Goal: find among 15 crystals that contain selenium a crystal whose minimum direct gap is 1.09 eV, within 0.04 eV. Each candidate was calculated separately with PBE+D3 in GPAW. The crystal structures had been relaxed with PBE+D3(BJ) before these calculations.

We used the known mean atomic mass of the candidates, listed here.

| candidate | structure | mean atomic mass (u) |
|---|---|---|
| SbAsTeSe2 | R3m | 96.44 |
| Al4Se3S | P3m1 | 47.11 |
| Ga2TeSe | P3m1 | 86.50 |
| Sn2SeS3 | Pm | 68.76 |
| Sb2Te2Se | R3m | 115.54 |
| As2Se3 | C2/m | 77.35 |
| InSe | R3m | 96.90 |
| BiSb3Te4Se2 | Pm | 124.26 |
| SnSeS | C2/m | 76.58 |
| GaInSeS | P-6m2 | 73.89 |
| AgBiSe2 | P3m1 | 118.70 |
| Ga2In2TeSe3 | P3m1 | 91.70 |
| Ga4TeSe2S | P3m1 | 74.56 |
| Ga4Te2SeS | P3m1 | 80.64 |
| BiSbTeSe2 | C2/m | 123.26 |

For crystals that contain selenium, earlier results indicated that the minimum direct gap is mostly smaller where the mean atomic mass is higher. The choice was guided by this. A first calculation for BiSb3Te4Se2 gave 0.22 eV. Since the result was too low, we chose Ga2TeSe, with a lower mean atomic mass (86.50 u). Its result was 0.32 eV. Too low. The next candidate, Al4Se3S, had a lower mean atomic mass of 47.11 u and came out at 2.21 eV. From a linear estimate through the last two results, the target lay near a mean atomic mass of 70.45 u. Of the candidates left, Sn2SeS3 came closest with 68.76 u. It gave 1.09 eV. It was within the tolerance, so this crystal was the one sought and the search stopped.